The task is to pick, from 15 crystals that contain titanium, one with a mean nearest-neighbour distance of 2.00 Å, allowing 0.03 Å either way. The mean nearest-neighbour distance of each candidate is calculated with MACE-MPA-0 in MACE 0.3.16, one at a time. Here are the candidates with their mean atomic mass, which is known in advance.

| candidate | mean atomic mass (u) |
|---|---|
| Sr2TiSnO6 (P4/m) | 44 |
| Ti2SnPbS6 (P4/mmm) | 61 |
| HfTi3N4 (Cmmm) | 47 |
| Ba2CeTiO6 (P4/mmm) | 56 |
| ZrHfTi6Si8 (Cmmm) | 49 |
| Ti2TaNbO8 (C2/m) | 41 |
| Ti4W3MoC4N4 (P3m1) | 59 |
| Ti4VN5 (R-3m) | 31 |
| Hf2Ti2AlN5 (Imm2) | 55 |
| TiNbWC3 (P3m1) | 60 |
| La3Sc2TiO9 (Cmmm) | 47 |
| ZrTi2O6 (C222) | 31 |
| LaSc2TiO6 (R32) | 37 |
| TiZnO3 (C2/m) | 32 |
| LiTi2BiO6 (R3) | 41 |

To choose among the candidates, we relied on a trend seen in earlier results for crystals that contain titanium: a higher mean atomic mass mostly goes with a larger mean nearest-neighbour distance.

We begin the search with ZrTi2O6 and obtain a mean nearest-neighbour distance of 1.84 Å.

Since we are below the target, we look for a higher mean atomic mass. For Ti2TaNbO8 it is 41 u, and the result is 2.01 Å.

This is the crystal we were looking for, so the search ends here after two runs.